We want to find the biaxial strain in its plane at which the electron affinity of VS2 (single layer) comes to 6.32 eV, to within 0.03 eV, using HSE06 calculations in the unnamed plane-wave code. Before these calculations, the structures had already been relaxed with PBE. We can run the calculation at 0, +1, +2 and +3 %, but not at settings between these values.

The search begins at 0 %, with a result of 5.72 eV. The first run already used the setting at the end of the range, and its value came out too low. Only settings on one side remain, so the next run used +2 %, which gave 6.12 eV. A linear estimate from the two most recent runs gives about +3.0 %. The nearest available setting is +3 %, which yields 6.34 eV. That meets the target of 6.32 eV within the tolerance, which ends the search after three runs.